Selecting from crystals of space group P3m1 by density of states near the Fermi level

Among 13 crystals of space group P3m1, we looked for a density of states near the Fermi level of 0.26 states/eV per atom, within 0.01 states/eV per atom. The density of states near the Fermi level was computed with r2SCAN+D3(BJ) in the unnamed plane-wave code for one candidate at a time.

Below, the candidates are listed with their known mean atomic mass.

```
candidate   mean atomic mass (u)
PtWTe2Se2                  132.0
Sn2Se3S                     84.4
AlGa2As2N                   55.0
PtMoTe2Se2                 117.4
VPtSe3S                     85.8
TiSeS                       53.0
NbSn2SeS5                   63.3
PtSnTe4                    137.4
TaWMoS6                     72.6
NbMoSeS3                    60.7
NbSnSe2S2                   72.3
Al2InAsN2                   45.3
NbMo3C2N2                   54.1
```

For crystals of space group P3m1, earlier results show that the density of states near the Fermi level is mostly higher where the mean atomic mass is higher. The search made use of this.

For PtMoTe2Se2, the first candidate, the density of states near the Fermi level is 0.49 states/eV per atom.

To lower the result, we chose NbSnSe2S2, whose mean atomic mass is lower (72.3 u). This gives 0.39 states/eV per atom.

The result exceeds the target. TiSeS, with its lower mean atomic mass of 53.0 u, gives 0.13 states/eV per atom.

A straight line through the last two results points to a mean atomic mass near 62.6 u. The nearest candidate left is NbSn2SeS5 (63.3 u), and it gives 0.28 states/eV per atom.

A straight line through the last two results puts the target at a mean atomic mass of about 61.9 u. Of the remaining candidates, NbMoSeS3 comes nearest (60.7 u). It gives 0.44 states/eV per atom.

The result for NbMoSeS3 moved away from the target, against the rule of thumb. The mean atomic mass is not all that counts. To lower the result, we chose NbMo3C2N2, whose mean atomic mass is lower (54.1 u). This gives 0.27 states/eV per atom.

This crystal meets the target of 0.26 states/eV per atom, and the search ends.